We want to find, among 13 films that contain aluminium, one with an electron affinity of 3.75 eV (within 0.06 eV). Each candidate is calculated in turn using PBEsol in GPAW 26.7.0. Before these calculations, the structures had been relaxed with a different method, PBE. Earlier calculations give the band gap for every candidate, listed below.

| candidate | crystal structure | film | band gap (eV) |
|---|---|---|---|
| AlGa4P5(100) | I-4 | 17.4 Å | 1.139 |
| AlIn2As3(010) | Cc | 6.4 Å | 0.450 |
| GaAl3N4(11-20) | P3m1 | 4.7 Å | 1.757 |
| ScAlN2(11-20) | – | 9 Å, Al at the surface | 0.905 |
| AlAs(110) | – | 10 Å, As at the surface | 0.754 |
| AlAgSeS(010) | Cc | 12.5 Å | 1.621 |
| InAlN2(11-20) | – | 7 Å, Al at the surface | 1.059 |
| Al4GaAs5(100) | Imm2 | 6.1 Å | 0.297 |
| AlInSbAs(11-20) | R3m | 8.8 Å | 0.896 |
| Al5GaAs6(10-10) | P31m | 6.1 Å | 0.888 |
| AlGaIn2P4(11-20) | P3m1 | 8.1 Å | 1.763 |
| Al5Ga2N7(11-20) | – | 11 Å, Ga at the surface | 2.594 |
| Al2GaInP4(010) | Cm | 6.0 Å | 0.509 |

Among films that contain aluminium, the earlier results show a trend: a larger band gap mostly comes with a smaller electron affinity. This tells us where to look.

1. The first candidate is Al4GaAs5(100), with an electron affinity of 5.04 eV.
2. That is too high, so the next candidate should have a larger band gap: AlAgSeS(010), with 1.621 eV. It gives 4.19 eV.
3. Too high, so the next choice is AlGaIn2P4(11-20), whose band gap is larger at 1.763 eV. The result is 3.74 eV.

With this result the crystal counts as a match for 3.75 eV, and no further candidates need to be checked.